**Step by step: choosing the biaxial strain in the (0001) plane for a wanted band gap in GaSe (P6_3/mmc)**

Suppose we need the band gap of GaSe (P6_3/mmc) to be 0.970 eV, to within 0.030 eV. At which biaxial strain in the (0001) plane does that happen? Calculations with LDA in GPAW can tell us. You cannot pick any value you like here. Runs are possible at -1, 0, +1 and +2 %, and at no other settings.

Starting at 0 %, the result is 0.819 eV.

The value is too low. To learn which way to move, we need a second point, so we run at +1 % and get 0.568 eV.

A straight line through the last two runs reaches the target at about -0.6 %. The nearest available setting is -1 %, which gives 0.975 eV.

Since this lies within the tolerance, no further runs are needed.